The mean nearest-neighbour distance of HfTi2Mo3N6 (P3m1) as a function of biaxial strain in the (0001) plane, with a search for a target value

At which biaxial strain in the (0001) plane does the mean nearest-neighbour distance of HfTi2Mo3N6 (P3m1) reach 2.1773 Å, within 0.0010 Å? I answer this with r2SCAN calculations in VASP. I can give results for -1.6, -0.8, 0, +0.8 and +1.6 % only, since these are the settings at which runs are possible.

I start at 0 %, which gives 2.1644 Å.

Because stretching a crystal usually moves its atoms apart and the current value is too low, the next setting to try is +0.8 %. It gives 2.1708 Å.

From a straight line through the last two points, the target should lie at about +1.61 %. The closest setting I can use is +1.6 %, and it gives 2.1769 Å.

This falls within the tolerance, so I ended the search.